# A search over the share of Ge replaced by Si for a desired mean nearest-neighbour distance in Mg2Ge (antifluorite)

Calculations with PET-MAD-S 1.6 in UPET 0.3.1 are used to find the share of Ge replaced by Si at which the mean nearest-neighbour distance of Mg2Ge (antifluorite) matches 2.7566 Å, with a tolerance of 0.0008 Å. Runs were possible at 0, 25, 50, 75 and 100 % only, and the discussion below is confined to these settings.

A first run is made at 50 %, yielding 2.7451 Å. The value lies below the target. To establish the direction of the dependence, the calculation is repeated at 25 %, where the result is 2.7475 Å. The previous step brought the value closer to the target without reaching it. Continuing in the same direction, a run at 0 % yields 2.7571 Å. This lies within the tolerance, and the search therefore ends after three runs. An interpolation between the runs places the exact value of 2.7566 Å at approximately 1.3 %.